### Searching crystals of the NiAs type for a chosen volume per atom

There are 13 crystals of the NiAs type to choose from, and the one wanted has a volume per atom of 21.004 Å³, to within 0.500 Å³. Its volume per atom is found by calculations with WC in GPAW 26.7.0, done for one candidate after another.

Each candidate's mean atomic mass is known in advance and appears in the table below.

| candidate | mean atomic mass (u) |
|---|---|
| ScN | 29 |
| NiAs | 67 |
| PdTe | 117 |
| AuSi | 113 |
| LiCl | 21 |
| BaO | 77 |
| ZrN | 53 |
| PtBi | 202 |
| NbS | 62 |
| GeC | 42 |
| NbN | 53 |
| AgSn | 113 |
| AuBi | 203 |

The choice of candidates was guided by a trend seen in earlier results for crystals of the NiAs type: those with a higher mean atomic mass mostly have a larger volume per atom. The first calculation is for NiAs and gives 14.032 Å³. This is too low, so the next candidate has a higher mean atomic mass: PdTe, with 117 u. It gives 21.064 Å³. With this value inside the tolerance, this crystal is the one that was looked for.